The question for Pb6SeS5 (C2/m) is at which biaxial strain in the (100) plane its density reaches 7.196 g/cm³, within 0.030 g/cm³. We answer it with PET-OMat-S calculations in UPET. Runs exist for -3, -1.5, 0, +1.5 and +3 % and for no other settings, so the question has to be answered on this grid.

At −1.5 %, the starting point, the result is 7.577 g/cm³. As stretching a crystal usually lowers its density, and the present value is too high, the search moves towards +1.5 %. With this setting we obtain 7.308 g/cm³.

A straight line through the last two runs reaches the target at about +2.7 %. The nearest setting available is +3 %, which gives 7.180 g/cm³. This is within the tolerance of the target, so the search ends here.